The question is at which pressure the density of GaAs (wurtzite) reaches 5.194 g/cm³, within 0.020 g/cm³. We answer it with PBE calculations in the unnamed code. Keep in mind that the calculations are available at 0, 1.5, 3, 4.5 and 6 GPa and at no other settings.

At 6 GPa, the result is 5.499 g/cm³. At this point the result is too high. It is known that pressure raises the density. Following that, the next run uses 3 GPa, and the value there is 5.299 g/cm³. A linear estimate from the last two runs puts the target near 1.4 GPa. We run at 1.5 GPa, the closest available setting, and get 5.189 g/cm³. That result is close enough to the target, and the search ends.

The runs described above are listed here in the order in which they were carried out.

| pressure (GPa) | density (g/cm³) |
|---|---|
| 6 | 5.499 |
| 3 | 5.299 |
| 1.5 | 5.189 |